# Target electron affinity: candidates among films that contain oxygen

The task is to find an electron affinity of 1.788 eV, within 0.100 eV, among 11 films that contain oxygen. Candidates are calculated one at a time using LDA in CP2K 2026.2. Known values of the band gap, from earlier calculations, are as follows:

| candidate | crystal structure | film | band gap (eV) |
|---|---|---|---|
| MgGe3SnO8(100) | – | 10 Å, Sn at the surface | 3.4 |
| MgSnO3(0001) | R-3 | 18.8 Å | 3.0 |
| ScAsO4(110) | I4_1/amd | 9.5 Å | 3.4 |
| ZrTiO4(010) | Pc | 14.8 Å | 2.6 |
| ZrSO(001) | P2_13 | 5.6 Å | 2.2 |
| TiO2(100) | Pbcn | 6.8 Å | 2.5 |
| TiSiO4(100) | Cmmm | 15.7 Å | 0.8 |
| CaMoO4(001) | I4_1/a | 8.5 Å | 3.2 |
| Mg2ZnO3(001) | – | 9 Å, Mg at the surface | 1.1 |
| MgO(001) | rock salt | 6.2 Å | 3.8 |
| SnSiO4(010) | Cmmm | 16.1 Å | 1.7 |

Earlier results for films that contain oxygen show that those with a larger band gap mostly have a smaller electron affinity. This guides the choice of candidates.

First, TiO2(100): the result is 5.554 eV. Since the value is above the target, we turn to MgO(001), with a larger band gap of 3.8 eV. It returns 1.726 eV. That meets the target of 1.788 eV within the tolerance. The search ends here, after two runs.